**Screening films with (010) faces that contain lead for a target work function**

Which of these 11 films with (010) faces that contain lead has a work function of 4.441 eV, within 0.060 eV? We calculate the work function one candidate at a time, using PBEsol in the unnamed plane-wave code.

Earlier runs already give the mean nearest-neighbour distance for all candidates. See the table.

| candidate | crystal structure | film | mean nearest-neighbour distance (Å) |
|---|---|---|---|
| SnPb4Se5(010) | R-3m | 6.4 Å | 2.81 |
| La3Pb7(010) | Cmmm | 13.0 Å | 3.33 |
| Pb5Se2O8(010) | – | 15 Å, Se at the surface | 2.20 |
| Ti4Si2GePb(010) | – | 7 Å, Pb at the surface | 2.62 |
| Pb5S2O8(010) | – | 15 Å, S at the surface | 2.18 |
| SiSn2Pb(010) | P2_1/m | 6.7 Å | 2.70 |
| Si2Ge3Pb(010) | Imm2 | 12.2 Å | 2.46 |
| Si4Ge6SnPb(010) | Cm | 18.3 Å | 2.45 |
| SiGe2Pb(010) | Pmn2_1 | 8.5 Å | 2.45 |
| SiGe3SnPb2C(010) | Amm2 | 16.6 Å | 2.35 |
| HgSnPb2(010) | Cm | 6.8 Å | 3.01 |

Guide for the choice: among films with (010) faces that contain lead, a larger mean nearest-neighbour distance has mostly come with a smaller work function in earlier results.

Run 1 is SnPb4Se5(010). The work function comes out at 4.140 eV. The result is below target. We move to a smaller mean nearest-neighbour distance and pick SiSn2Pb(010) (2.70 Å). Result: 4.479 eV. That matches the target of 4.441 eV. This is the crystal sought.